At which biaxial strain in the (11-20) plane does the in-plane stress of Ba3SrTa2O9 (P-3m1) reach 1.5 GPa, within 0.4 GPa? AM05 calculations in SIESTA answer this. Calculations are limited to the settings -2, -1, +1 and +2 %.

We start at -2 % and obtain -3.9 GPa. The current result is too low. Because more stretching needs more tensile stress, the step goes to -1 %. It gives -1.8 GPa. From a straight line through the last two points, the target lies at about +0.6 %. At +1 %, the nearest available setting, the run gives 1.7 GPa. That meets the target 1.5 GPa within the tolerance. Search complete after three runs.